Which of 10 crystals that contain ruthenium has a density of states near the Fermi level of 1.274 states/eV per atom, within 0.040 states/eV per atom? To answer this, PBEsol calculations are run in Quantum ESPRESSO 7.5 on one candidate after another.

The mean nearest-neighbour distance of each candidate, known from earlier calculations, is listed in the table below.

| candidate | structure | mean nearest-neighbour distance (Å) |
|---|---|---|
| YRu3Pb2 | P6/mmm | 2.7857 |
| NbRu | CsCl type | 2.7167 |
| Sr2HfRuO6 | C2/m | 2.0948 |
| RuWCN | Pmm2 | 2.1429 |
| NiRhRu | I4mm | 2.5637 |
| RuSi2 | fluorite | 2.4371 |
| Sr2FeRuO6 | P4/mmm | 2.0777 |
| CoNi2Ru | P-6m2 | 2.4742 |
| AlRu7 | Fm-3m | 2.6672 |
| Co3Ir4Ru | P2 | 2.5944 |

For crystals that contain ruthenium, it is known from earlier results that the mean nearest-neighbour distance and the density of states near the Fermi level mostly rise together: those with a larger mean nearest-neighbour distance tend to have a higher density of states near the Fermi level. This served as a guide in choosing. As a starting point, Sr2HfRuO6 is calculated, giving a density of states near the Fermi level of 0.265 states/eV per atom. The value falls short of the target, and the search therefore moves to a larger mean nearest-neighbour distance. For NbRu, with a mean nearest-neighbour distance of 2.7167 Å, the result is 1.531 states/eV per atom. The last two results define a straight line that reaches the target at a mean nearest-neighbour distance of about 2.5905 Å. Of the candidates not yet calculated, Co3Ir4Ru (2.5944 Å) is closest, and its result is 1.271 states/eV per atom. The result agrees with the target of 1.274 states/eV per atom within the tolerance, and the search among the crystals ends here.